# Finding the strain along the line at right angles to a shortest lattice vector under uniaxial stress that gives MgZnPI (single layer) a target minimum direct gap

For MgZnPI (single layer), we search for the strain along the line at right angles to a shortest lattice vector under uniaxial stress that gives a minimum direct gap of 0.935 eV within 0.007 eV, using LDA in VASP 6.6.1. A run is possible at 0, +1, +2 and +3 %, and at no setting in between or beyond.

The search begins at 0 %, which gives 0.986 eV. A value that is too high at the outermost setting leaves only one direction open. The search therefore tries +1 % next and obtains 0.936 eV. With this result inside the tolerance, the search is complete.